## Control of mean nearest-neighbour distance in Bi (R-3m) by biaxial strain in the (11-20) plane

At which biaxial strain in the (11-20) plane does the mean nearest-neighbour distance of Bi (R-3m) reach 3.0726 Å, within 0.0004 Å? This is answered by calculations with r2SCAN in the unnamed code. Calculations are available only at the following settings: -1.6, -0.8, 0, +0.8 and +1.6 %.

Starting at 0 %, the calculation gives 3.0716 Å.

The value so far is too low. Since stretching a crystal usually moves its atoms apart, the next setting is +0.8 %, which gives 3.0726 Å. This meets the target of 3.0726 Å within the tolerance. The search is complete.